# Determination of the thickness of a film with (001) faces at which BaO2 (I4/mmm) attains a target minimum direct gap

The thickness of a film with (001) faces at which the minimum direct gap of BaO2 (I4/mmm) reaches 2.779 eV, within 0.020 eV, was sought by calculations at the r2SCAN level with the unnamed code. Calculations can be performed only at the following settings: 3.4, 6.9, 10.3 and 13.7 Å.

Initially, 10.3 Å was used, and 2.838 eV was obtained. The first value lies above the target. To establish which way to proceed, a second run was carried out at 6.9 Å. The result was 2.962 eV. Since the change moved the result away from the target, the setting was taken to the other side, to 13.7 Å. It yielded 2.783 eV. The target of 2.779 eV is thus met within the tolerance, and the search is ended after three runs.